Candidates are taken from 10 films with (111) faces and calculated one by one with GPAW at the HSE06@PBE level, until one has an ionisation energy within 0.10 eV of 4.15 eV. The calculations use structures previously relaxed with PBEsol.

For each candidate, the band gap from earlier calculations is listed below.

```
candidate      crystal structure                               film  band gap (eV)
K2Na4S3(111)                   –             11 Å, K at the surface           2.23
SnF2(111)               fluorite                             16.7 Å           4.17
Si4Br(111)                     –  13 Å, H-capped, Br at the surface           1.47
Li2S(111)           antifluorite                             13.1 Å           4.40
CaICl(111)                     –              8 Å, I at the surface           5.59
C(111)                   diamond                   10.3 Å, H-capped           3.47
Cs2HfCl6(111)              Fm-3m                             17.8 Å           5.82
Na2O(111)           antifluorite                             19.2 Å           3.06
Cs2TeCl6(111)              Fm-3m                              6.0 Å           3.58
SrF2(111)               fluorite                              6.6 Å           8.38
```

The choice of the next candidate follows a trend seen in earlier results for films with (111) faces: a larger band gap mostly comes with a higher ionisation energy. For K2Na4S3(111), the first candidate, the calculation gives 3.07 eV. The value is too low. C(111), whose band gap is larger at 3.47 eV, is calculated next and gives 4.17 eV. The crystal sought has been found, after two runs.